Tuning the density of Rh3OsB8 (Amm2) by biaxial strain in the (001) plane

We look for the biaxial strain in the (001) plane that brings the density of Rh3OsB8 (Amm2) to 9.04 g/cm³, to within 0.01 g/cm³, with SevenNet-l3i5 calculations run in SevenNet. Runs can be done only at -2.4, -1.6, -0.8 and 0 %.

Starting point: 0 %, giving 8.76 g/cm³. So far the result is too low, and stretching a crystal usually lowers its density. The search therefore moves to -0.8 % and obtains 8.85 g/cm³.

A linear estimate based on the last two runs gives about -2.49 %. The closest setting available is -2.4 %, with 9.04 g/cm³. The result is close enough to 9.04 g/cm³, and the search ends here.